The aim is to find the biaxial strain in the (0001) plane that gives TlCuO2 (P6_3/mmc) a density of 7.957 g/cm³, to within 0.020 g/cm³. Runs with r2SCAN in VASP 6.6.1 settle the question. Runs are available only at the following settings: -1.5, 0, +1.5 and +3 %.

A first run at +3 % yields 7.818 g/cm³. The value so far is too low. Since stretching a crystal usually lowers its density, the next setting to try is +1.5 %, and it gives 7.963 g/cm³. The result lies within the tolerance, and the search is finished.